For LaPd3 (Cu3Au type), the biaxial strain in the (001) plane is sought at which the mean nearest-neighbour distance equals 2.8298 Å to within 0.0050 Å. The runs use PBEsol in the unnamed code. Calculations can be done at -3.6, -2.4, -1.2 and 0 % and at no other setting.

At 0 %, the first run gives 2.9350 Å.

It is known that stretching a crystal usually moves its atoms apart. With the current value too high, the search continues at −2.4 %, which yields 2.8645 Å.

The last two runs, joined by a straight line, point to about −3.6 %. At −3.6 %, the nearest setting available, the result is 2.8293 Å.

The result lies close enough to 2.8298 Å, so the search stops after three runs.